The target is a band gap of 4.64 eV, with a tolerance of 0.20 eV. We compute candidates from 11 crystals that contain oxygen one after the other, using r2SCAN+D3(BJ) in VASP 6.6.1. We take the crystal structures as relaxed with PBEsol and do not relax them again. For each candidate we already know the mean atomic mass, given below:

<table>
<tr><th>candidate</th><th>structure</th><th>mean atomic mass (u)</th></tr>
<tr><td>SrCaO2</td><td>Pnma</td><td>39.92</td></tr>
<tr><td>SiO2</td><td>Cc</td><td>20.03</td></tr>
<tr><td>Li2CdGeO4</td><td>Pmn2_1</td><td>32.86</td></tr>
<tr><td>Al2O3</td><td>C2/m</td><td>20.39</td></tr>
<tr><td>Bi2SeCl2O</td><td>P-4m2</td><td>97.31</td></tr>
<tr><td>InGaZnO4</td><td>R3m</td><td>44.85</td></tr>
<tr><td>SiSnC2O8</td><td>Imm2</td><td>24.90</td></tr>
<tr><td>Li8GeSnO8</td><td>Amm2</td><td>20.83</td></tr>
<tr><td>Li2CdSiO4</td><td>Pmn2_1</td><td>27.30</td></tr>
<tr><td>LaCuO2</td><td>R-3m</td><td>58.61</td></tr>
<tr><td>SiO2</td><td>P3_221</td><td>20.03</td></tr>
</table>

Among crystals that contain oxygen, a higher mean atomic mass has mostly gone together with a smaller band gap in earlier results, and the search makes use of this.

The search opens with SiSnC2O8. Its band gap is 2.98 eV. Since the result is too low, we go to a lower mean atomic mass: SiO2 (Cc), at 20.03 u, gives 6.24 eV. Drawing a straight line through the last two results, we expect the target at a mean atomic mass of about 22.42 u. The nearest candidate left is Li8GeSnO8 (20.83 u), which yields 3.86 eV. To raise the result, we pick Al2O3, whose mean atomic mass is lower at 20.39 u. The calculation gives 5.47 eV. After four runs, we stop the search. Judging from the results and the rule that guides the search, the wanted crystal has a mean atomic mass between 20.39 u and 20.83 u. No remaining candidate has a mean atomic mass in this interval. Of the computed crystals, Li8GeSnO8 comes closest, with 3.86 eV.